# Searching crystals of two elements for a crystal with a given minimum optical phonon frequency

Among 9 crystals of two elements, the search looks for one with a minimum optical phonon frequency of 52.93 cm⁻¹, within 4.00 cm⁻¹. Each candidate is calculated separately with rVV10 in the unnamed plane-wave code.

The following table lists the volume per atom for each candidate, taken from earlier calculations.

```
candidate  structure  volume per atom (Å³)
GaSe            C2/m                25.561
BiCl            C2/m                31.797
CrSe2          P-3m1                20.866
GaS         P6_3/mmc                22.271
BeCl2           Ibam                21.637
PdSe2           Pbca                21.194
InS              R3m                27.236
BAs             Fmm2                19.368
Bi3As             Cm                33.182
```

Among crystals of two elements, a larger volume per atom mostly goes with a lower minimum optical phonon frequency, according to earlier results. This guides the choice of candidates.

First calculated is BAs. Its minimum optical phonon frequency comes out as 132.54 cm⁻¹. Since the value is above the target, a crystal with a larger volume per atom is chosen next. This is InS, at 27.236 Å³, and it gives 45.11 cm⁻¹. The linear estimate from the last two results is a volume per atom of about 26.532 Å³. The closest remaining candidate is GaSe, with 25.561 Å³. It gives 50.37 cm⁻¹. The value meets the target 52.93 cm⁻¹ within the tolerance, so this crystal is the result of the search.